This section looks for the pressure at which the minimum direct gap of GeBi4Te7 (P-3m1) comes to 0.296 eV (to within 0.004 eV). The calculations use LDA (VWN) in FLEUR MaX-R8.1. The calculations use structures that had previously been relaxed with rev-vdW-DF2. A run may be requested at 0, 1, 2, 3 and 4 GPa, but not at any other setting.

At 0 GPa, the starting point, the result is 0.358 eV. With the first setting already at the limit of the range and its result too high, every remaining candidate lies on one side. Next in line is 2 GPa, with a result of 0.298 eV. That is close enough to the target to count, and the search ends here.